For 10 crystals that contain niobium, the formation energy is computed candidate by candidate with PBEsol in VASP until one reaches -3.0325 eV/atom within 0.1000 eV/atom.

The volume per atom of the candidates, known from previous calculations, is listed below.

| candidate | structure | volume per atom (Å³) |
|---|---|---|
| Y2ZrNb | Pmm2 | 24.31 |
| NbSeO | Cmmm | 16.26 |
| Ti2NbVSi4 | Pmmm | 14.15 |
| TiNbPb2O6 | P4mm | 12.64 |
| Nb2W3 | I4/mmm | 16.31 |
| NbRe | Cmmm | 15.94 |
| SrCaNb2O6 | Fm-3m | 12.79 |
| NbW | P3m1 | 17.00 |
| SrCaTiNbO6 | Pmmm | 12.21 |
| Nb3Cu | Cu3Au type | 16.08 |

Candidates are ordered using a trend found earlier for crystals that contain niobium, in which a larger volume per atom mostly goes with a higher formation energy.

For SrCaNb2O6, the first candidate, the calculated formation energy is -2.9185 eV/atom. Since the result is too high, the next candidate has a smaller volume per atom. TiNbPb2O6, with 12.64 Å³, gives -2.2639 eV/atom. The rule of thumb fails for TiNbPb2O6, showing that volume per atom is an incomplete guide. Further candidates are evaluated. The next candidate, SrCaTiNbO6, has a smaller volume per atom of 12.21 Å³, chosen because the last result was too high. Its result is -3.0965 eV/atom. This is the crystal that was sought, and the search ends.